A crystal with a chosen substitution energy from among point defects in crystals that contain nitrogen

Which of 11 point defects in crystals that contain nitrogen has a substitution energy of 4.414 eV, within 0.300 eV? Calculations with SevenNet-0 in SevenNet 0.13.0 answer this, one candidate at a time. As a starting point, the following table lists the change in volume per atom for each candidate, as known from earlier calculations.

| candidate | crystal structure | defect | change in volume (%) |
|---|---|---|---|
| TaNb5N6 | Pmm2 | O-doped, cell of 24 atoms | -0.1 |
| TaWN2 | Pmm2 | Hf-doped, cell of 32 atoms | 0.3 |
| Al2Ga3N5 | I-4m2 | Pb-doped, cell of 50 atoms | 2.0 |
| TaNb2N3 | P-6m2 | P-doped, cell of 24 atoms | 4.0 |
| Hf3InN4 | Pm-3m | Sc-doped, cell of 64 atoms | 0.0 |
| Sc2InN3 | I4/mmm | Si-doped, cell of 30 atoms | 6.0 |
| Sc2Al3GaN6 | Amm2 | Si-doped, cell of 24 atoms | 13.9 |
| NbN | NiAs type | O-doped, cell of 36 atoms | 0.3 |
| Hf3Ti2N5 | C2/m | P-doped, cell of 30 atoms | 2.9 |
| Sc2AlInN4 | I4/mmm | O-doped, cell of 32 atoms | 0.0 |
| HfTi2N3 | P-3m1 | Se-doped, cell of 24 atoms | 5.9 |

Earlier results for point defects in crystals that contain nitrogen show that those with a larger change in volume per atom mostly have a higher substitution energy as well, and this guides the choice among the candidates. A first calculation, for O-doped NbN, gives -1.089 eV. Since the result falls short of the target, we turn to a larger change in volume per atom and take Si-doped Sc2InN3, with 6.0 %, which gives 5.206 eV. A linear estimate through the last two points gives a change in volume per atom of about 5.3 % for the target. The remaining candidate closest to this is Se-doped HfTi2N3, with 5.9 %, and the calculation gives 4.379 eV. That agrees with 4.414 eV within the tolerance, so this crystal is the one we were looking for.